# On the choice of biaxial strain in the (0001) plane that gives GeSb2Te2Se2 (R-3m) a desired density

Calculations with LDA in CP2K 2026.2 are used to determine the biaxial strain in the (0001) plane at which GeSb2Te2Se2 (R-3m) attains a density of 6.709 g/cm³, to within 0.020 g/cm³. The calculations, however, can be carried out only at the settings -3, -1.5, 0, +1.5 and +3 %, and the answer must therefore be sought among these values.

A first calculation at 0 % yields 6.630 g/cm³. It is known that stretching a crystal usually lowers its density. With the current value too low, this fixes the side on which the search must continue, and the run with −1.5 % returned 6.715 g/cm³. This lies within the tolerance, and the search ends here. If one interpolates between the runs, the value of exactly 6.709 g/cm³ corresponds to about −1.39 %.